**Finding the biaxial strain in the (001) plane that gives AlGa3In2N6 (Cm) the wanted volume per atom**

The target is a volume per atom of 12.029 Å³ for AlGa3In2N6 (Cm), within 0.040 Å³. I varied the biaxial strain in the (001) plane and calculated each setting with PBEsol in VASP 6.6.1. Any run would have to use one of -3, -1.5, 0, +1.5 and +3 %.

Starting at 0 %, I got 12.488 Å³. The current value is too high. The relevant fact here is that stretching a crystal usually gives it more volume. Following it, the next setting is -3 %. That run gives 12.029 Å³. That result meets the target within the tolerance. No further runs are needed.